Which of 12 crystals with the half-Heusler structure has a longitudinal speed of sound of 4.032 km/s, within 0.100 km/s? Candidates are calculated one at a time, using r2SCAN in the unnamed plane-wave code.

Earlier calculations supply the mean nearest-neighbour distance for each candidate. The table below gives them.

```
candidate  mean nearest-neighbour distance (Å)
ZrNiGe                                  2.5360
TiPdSi                                  2.5301
TiPtSi                                  2.5408
DyPtBi                                  2.9080
AlGaAu                                  2.6113
RuWSi                                   2.5082
VRuSi                                   2.4610
MnPdSb                                  2.6874
LiZnAs                                  2.5570
AlCuAg                                  2.5404
TiNiGe                                  2.4330
TiNiSi                                  2.3994
```

Earlier results cover crystals with the half-Heusler structure. In these, the longitudinal speed of sound is mostly lower where the mean nearest-neighbour distance is larger. The search uses this as a guide. The first candidate is DyPtBi. Its longitudinal speed of sound comes out at 3.286 km/s. The result is too low. Next is AlGaAu, with a smaller mean nearest-neighbour distance (2.6113 Å). It gives 4.111 km/s. The result matches 4.032 km/s. This crystal is the answer.